# Exercise: a search through crystals of two elements for a chosen maximum zone-centre phonon frequency without LO shift

Using r2SCAN in VASP 6.6.1, we look for a crystal with a maximum zone-centre phonon frequency without LO shift of 179 cm⁻¹, within 10 cm⁻¹, among 14 crystals of two elements. The candidates are calculated one by one.

The table below lists the mean nearest-neighbour distance for each candidate, taken from earlier calculations.

```
candidate	structure	mean nearest-neighbour distance (Å)
MgPd	P4/mmm	2.734
RbI	CsCl type	3.839
LaGe3	Cu3Au type	3.139
Ga2Ru	Fddd	2.558
Si2Ge	Imma	2.370
ThRh2	P6_3/mmc	2.801
LaGa6	Pm-3m	2.551
MgSe	zinc blende	2.572
HfSe	WC type	2.712
NiMo	Pmma	2.583
KN3	R-3m	1.597
BaS2	Immm	2.472
TaPt2	I4/mmm	2.743
TeSe3	P4/mmm	2.890
```

Among crystals of two elements, earlier results show the maximum zone-centre phonon frequency without LO shift mostly falling as the mean nearest-neighbour distance rises: a larger mean nearest-neighbour distance usually means a lower maximum zone-centre phonon frequency without LO shift. This guides the search.

First we calculate BaS2 and obtain 487 cm⁻¹. We need a lower result, which points to a larger mean nearest-neighbour distance. TaPt2, with 2.743 Å, gives 179 cm⁻¹. The result is within the tolerance, and this crystal is the one the search was after.